We seek the biaxial strain in the (0001) plane for which the calculated density of SiS2 (CdI2 type) equals 2.69 g/cm³ within 0.01 g/cm³. All runs use r2SCAN+D3(BJ) in the unnamed plane-wave code. Runs can be carried out at -1.5, 0, +1.5 and +3 %, and at no other setting.

The search starts at 0 %. The result there is 2.82 g/cm³.

Result so far: too high. Physical basis for the next step: stretching a crystal usually lowers its density. Next setting: +1.5 %, giving 2.75 g/cm³.

A straight line through the last two runs reaches the target at about +2.8 %. The nearest available setting is +3 %, which gives 2.69 g/cm³.

This meets the target of 2.69 g/cm³ within the tolerance. The search is complete.